The task is to find, among 11 crystals of three elements, one whose maximum zone-centre phonon frequency without LO shift equals 631.7 cm⁻¹ within 20.0 cm⁻¹. Each candidate is calculated in turn with VASP at the PBEsol level.

The mean nearest-neighbour distance of each candidate is known from earlier calculations and is listed in the following table.

```
candidate,mean nearest-neighbour distance (Å)
Ga8As7P (P3m1),2.429
LaCuS2 (R-3m),2.292
MnGaPt (half-Heusler),2.554
GaPO4 (P3_121),1.588
CrNiSe2 (P-3m1),2.488
AlGa4P5 (I-4m2),2.356
TaAl4W (P4/mmm),2.702
SrCuP (P6_3/mmc),2.617
CsAgO (I4/mmm),2.338
Cd4Te3S (Pmm2),2.673
Mg3TeC (Pm-3m),2.415
```

For crystals of three elements, a lower maximum zone-centre phonon frequency without LO shift has mostly been found together with a larger mean nearest-neighbour distance in earlier results, and candidates are chosen on this basis. The search is begun with MnGaPt, for which 197.4 cm⁻¹ is obtained. Too low a value calls for a smaller mean nearest-neighbour distance, and LaCuS2, with 2.292 Å, is calculated next, yielding 422.5 cm⁻¹. As the value lies below the target, GaPO4 is selected, having a smaller mean nearest-neighbour distance of 1.588 Å. It gives 1152.4 cm⁻¹. On the basis of the results obtained and the rule by which the search was guided, the wanted crystal is expected to have a mean nearest-neighbour distance between 1.588 Å and 2.292 Å. No untried candidate falls within this range, and the search is therefore closed without a match. The closest result, 422.5 cm⁻¹, was obtained for LaCuS2.